For Mo (bcc) we search for the thickness of a film with (110) faces that gives a density of states near the Fermi level of 0.863 states/eV per atom within 0.010 states/eV per atom. Each run is an r2SCAN calculation in GPAW. Keep in mind that the geometries were taken from a PBEsol relaxation done beforehand. Only 4.4, 6.6, 8.9 and 11.1 Å are available as settings for a run.

A first calculation at 11.1 Å yields 0.742 states/eV per atom. The first run sat at one end of the available range and came out too low, so only settings on one side remain. The next run uses 8.9 Å and gives 0.857 states/eV per atom. That meets the target of 0.863 states/eV per atom within the tolerance, so no further runs are needed.